The search concerns which of 14 crystals of space group Pm-3m that contain carbon has an elastic constant C11 of 598.7 GPa to within 20.0 GPa. Candidates are evaluated one by one using MACE-MPA-0 in MACE.

Earlier calculations provide the formation energy of every candidate, and these values are collected below.

\begin{tabular}{lr}
\hline
candidate & formation energy (eV/atom) \\
\hline
Ti3AuC & -0.615 \\
HgPd3C & 0.204 \\
LiNi3C & -0.096 \\
ZnCo3C & -0.026 \\
Zr3TaC4 & -0.828 \\
AlFe3C & -0.163 \\
Cu3HgC & 0.436 \\
Hf4C3N & -1.286 \\
Cr4CN3 & -0.330 \\
Hf3TaC4 & -0.955 \\
ZnNi3C & -0.076 \\
CaNi3C & -0.053 \\
Ti3TaC4 & -0.864 \\
Sc4C3N & -0.592 \\
\hline
\end{tabular}

Candidates are selected on the basis that, for crystals of space group Pm-3m that contain carbon, earlier results mostly link a higher formation energy with a lower elastic constant C11.

1. Calculation of the first candidate, HgPd3C, gives 184.4 GPa.
2. A lower formation energy is sought next because the value is too low, and Hf3TaC4, with a formation energy of -0.955 eV/atom, gives 634.4 GPa.
3. The target is estimated at a formation energy of about -0.863 eV/atom by a straight line through the last two points, and Ti3TaC4, with -0.864 eV/atom, is the closest remaining choice. It gives 649.7 GPa.
4. Contrary to expectation, the result for Ti3TaC4 departs further from the target. The formation energy thus provides only a partial guide, and the search goes on. As the result is too high, Ti3AuC is calculated next, its formation energy of -0.615 eV/atom being higher. It yields 296.7 GPa.
5. From a straight line through the two most recent results, a formation energy of about -0.828 eV/atom is expected to meet the target. Zr3TaC4 (-0.828 eV/atom) comes closest among those left and gives 599.6 GPa.

A value of 599.6 GPa is obtained for Zr3TaC4, which meets the target of 598.7 GPa, and the search is concluded after five runs.